## Finding the pressure that gives Y2C (R-3m) a chosen mean nearest-neighbour distance

Our task is to find the pressure that brings the mean nearest-neighbour distance of Y2C (R-3m) to 2.4704 Å, within 0.0020 Å. Each trial is a calculation with PBE, run in SIESTA. Only a fixed set of settings can be run: 0, 1.5, 3, 4.5 and 6 GPa.

The search begins at 0 GPa, and this run gives 2.4829 Å. Here the result is too high. Since pressure usually brings the atoms closer together, we can tell where to look rather than guess. The next run uses 1.5 GPa, and it yields 2.4712 Å. That is close enough to 2.4704 Å, and we can stop here.